Which biaxial strain in its plane gives NbWS4 (single layer) a mean nearest-neighbour distance of 2.4270 Å? A deviation of up to 0.0020 Å is accepted. The mean nearest-neighbour distance is calculated with PBE in the unnamed code. Only -1.5, 0, +1.5 and +3 % are open to calculation.

The first run, at +1.5 %, gives 2.4409 Å. The result is too high, and stretching a crystal usually moves its atoms apart. So −1.5 % is the next setting. It yields 2.4230 Å.

The runs at −1.5 % and +1.5 % lie on either side of the target. A run at 0 %, between them, gives 2.4317 Å. No available setting works. The results for −1.5 % and 0 % straddle the target of 2.4270 Å, yet neither is within the tolerance. We report −1.5 %, which gives 2.4230 Å. A linear estimate places the target at about −0.8 %.